This section describes how I searched 10 crystals of space group P3m1 for a density of 5.219 g/cm³ (within 0.100 g/cm³), computing the density for each candidate in turn with revPBE+D3(BJ) in CP2K 2026.2. I used the already known mean atomic masses of the candidates, collected in the following table.

```
candidate,mean atomic mass (u)
Al2InP2N,41
SrHg2SnO5,76
CdHgTeSe,130
CaAlSiH,24
In2Se3,93
Al2InAsN2,45
AlInAsP,62
ZnGeN2,42
ZnSiN2,30
Al2InAsP2,51
```

For crystals of space group P3m1, earlier calculations show that the density mostly rises with the mean atomic mass: a higher mean atomic mass usually comes with a higher density. This guided my choice.

1. The density of SrHg2SnO5, the first candidate, is 8.699 g/cm³.
2. To bring the result down, I turned to CaAlSiH, which has a lower mean atomic mass of 24 u. Its result is 2.461 g/cm³.
3. From a linear estimate based on the last two results, the target corresponds to a mean atomic mass near 47 u. The closest remaining candidate is Al2InAsN2, with 45 u. Its result is 5.173 g/cm³.

This crystal is therefore the one I was looking for.